For ZrHfCN (Cm), the biaxial strain in the (010) plane is sought at which the density equals 9.346 g/cm³ within a tolerance of 0.020 g/cm³. The calculations are done with revPBE in SIESTA. Calculations can be carried out only at the following settings: 0, +1, +2 and +3 %.

At 0 %, the first calculation yields 9.780 g/cm³. With the value too high, the choice of the next setting follows from physics: stretching a crystal usually lowers its density. The run at +2 % gives 9.491 g/cm³.

A linear estimate from the last two results places the target at about +3.0 %. The closest setting available, +3 %, gives 9.350 g/cm³. This is within the tolerance, and the search ends here.